### Search over biaxial strain in the (100) plane for a target volume per atom of KNaTa2O6 (Amm2)

At which biaxial strain in the (100) plane does the volume per atom of KNaTa2O6 (Amm2) reach 12.67 Å³, within 0.04 Å³? PBEsol calculations in Quantum ESPRESSO are used to find out. Runs are restricted to -1.5, 0, +1.5 and +3 %, with no intermediate settings possible.

A first calculation at 0 % returns 12.38 Å³. The value so far is too low. Since stretching a crystal usually gives it more volume, the next run uses +1.5 %, which gives 12.66 Å³. That matches the target of 12.67 Å³ within the tolerance, and the search stops here.